**Selecting from crystals of space group P3m1 by minimum optical phonon frequency**

The task: find one of 9 crystals of space group P3m1 whose minimum optical phonon frequency is 111.3 cm⁻¹, within 3.0 cm⁻¹. We calculate candidates one by one with LDA in GPAW 26.7.0. Earlier calculations give the volume per atom of each candidate. The table lists them.

| candidate | volume per atom (Å³) |
|---|---|
| ZnCdTeSe | 26.8 |
| GaBP2 | 15.5 |
| InBN2 | 10.0 |
| GaInSbAs | 27.4 |
| Ge7C | 19.6 |
| GaAuTe2 | 29.3 |
| CuSbPCl | 19.7 |
| GaB2SbAs2 | 17.6 |
| Si2Ge2SnC | 17.5 |

Earlier data on crystals of space group P3m1 show a trend. Those with a larger volume per atom mostly have a lower minimum optical phonon frequency. We let this trend guide the search.

The search begins with InBN2, at a minimum optical phonon frequency of 187.8 cm⁻¹. We need a lower value, so we move to a larger volume per atom. Ge7C has 19.6 Å³ and gives 50.5 cm⁻¹. Fit a straight line to the last two results. The target sits at a volume per atom of about 15.3 Å³. GaBP2, with 15.5 Å³, is the best match left and yields 111.5 cm⁻¹. So this crystal is the one we want. The search ends.